### Locating a required maximum atomic spin moment among crystals that contain titanium

Find, among 11 crystals that contain titanium, one with a maximum atomic spin moment of 0.492 μB within 0.080 μB. Each candidate is calculated in turn with PBEsol in the unnamed plane-wave code.

From earlier calculations, the candidates have the following values of density of states near the Fermi level.

```
candidate   structure  DOS within 0.2 eV of the Fermi level (states/eV per atom)
TiAl5AgMo      P4/mmm                                                       0.53
ZrTi3CrN5        I4mm                                                       0.37
Hf2TiVN4       I4/mmm                                                       0.56
SrHfTi2O6        Imm2                                                       0.41
TiCr2S4          C2/m                                                       0.52
Ti2NbCr2N5        R3m                                                       0.43
TiNbO4          I-4m2                                                       0.58
MgTiPt2        P4/mmm                                                       0.59
La2TiFeO6       Fm-3m                                                       0.26
SrTiBi2O6      P4/mmm                                                       0.36
TiAu             Pmma                                                       0.97
```

Earlier results for crystals that contain titanium show density of states near the Fermi level and maximum atomic spin moment mostly moving in opposite directions: a higher density of states near the Fermi level, a smaller maximum atomic spin moment. The next candidate is chosen accordingly.

The first candidate is TiCr2S4, with a maximum atomic spin moment of 2.410 μB.

Too high, so the next pick has a higher density of states near the Fermi level: TiAu, 0.97 states/eV per atom, giving 0.394 μB.

This is too low, so a crystal with a lower density of states near the Fermi level comes next: TiNbO4, with a density of states near the Fermi level of 0.58 states/eV per atom. It gives 0.290 μB.

With TiNbO4, the result departs from the target despite the rule of thumb. Density of states near the Fermi level is therefore not everything, and we proceed. To bring the value up, we choose a lower density of states near the Fermi level. TiAl5AgMo has 0.53 states/eV per atom and gives 0.463 μB.

This crystal meets the tolerance and ends the search.